The task: among 10 films with (010) faces that contain phosphorus, find one with an electron affinity of 3.73 eV, give or take 0.03 eV. Each candidate is calculated separately with PBE, using Quantum ESPRESSO 7.5.

The table below lists the band gap of each candidate, known from earlier calculations.

| candidate | crystal structure | film | band gap (eV) |
|---|---|---|---|
| AlGa2AsPN(010) | – | 7 Å, As at the surface | 1.7 |
| Al4GaAsP4(010) | Cm | 3.9 Å | 2.1 |
| BaPSe3(010) | P2_1/c | 8.1 Å | 0.1 |
| Bi4PClO4(010) | C2/m | 3.9 Å | 1.2 |
| Al2GaInP4(010) | Cm | 9.9 Å | 1.1 |
| AlGa2InP4(010) | Cm | 4.0 Å | 2.0 |
| Al5GaAs4P2(010) | Cm | 18.0 Å | 1.0 |
| AlGaInP3(010) | Cm | 4.0 Å | 2.0 |
| AlGaTlP3(010) | Imm2 | 4.0 Å | 1.4 |
| Al2InP3(010) | Imm2 | 12.0 Å | 1.1 |

This trend holds for films with (010) faces that contain phosphorus in earlier results: a larger band gap mostly comes with a smaller electron affinity. It helps us decide which candidate to try.

Starting with Al2GaInP4(010), we get 4.37 eV.

That's above the target. Next is Al4GaAsP4(010), whose band gap is larger at 2.1 eV, and it gives 3.74 eV.

The calculation for Al4GaAsP4(010) gives 3.74 eV, which meets the target of 3.73 eV. In all, the search needed two runs.